**The bulk modulus of crystals with the rock-salt structure: a search for a given value**

Which of 11 crystals with the rock-salt structure has a bulk modulus of 69.48 GPa, within 3.00 GPa, is examined here with r2SCAN in VASP 6.6.1, the bulk modulus being calculated for one candidate at a time. The volume per atom of each candidate, known from earlier calculations, is listed in the following table.

```
candidate  volume per atom (Å³)
YAs                       24.71
HgTe                      28.29
TiSi                      16.47
AlS                       17.09
LuSe                      21.87
CdTe                      28.16
AlTe                      24.87
CdS                       20.39
PdSe                      18.13
AlSe                      20.04
BaSe                      37.13
```

Among crystals with the rock-salt structure, a larger volume per atom has been found in earlier results to go mostly with a lower bulk modulus, and the selection was guided accordingly. The first crystal examined is AlS, and its bulk modulus is 79.71 GPa. The result lies above the target. Accordingly, AlSe, whose volume per atom of 20.04 Å³ is larger, is calculated next and gives 69.73 GPa. The target of 69.48 GPa is reached within the tolerance, and the search was completed after two runs with this crystal.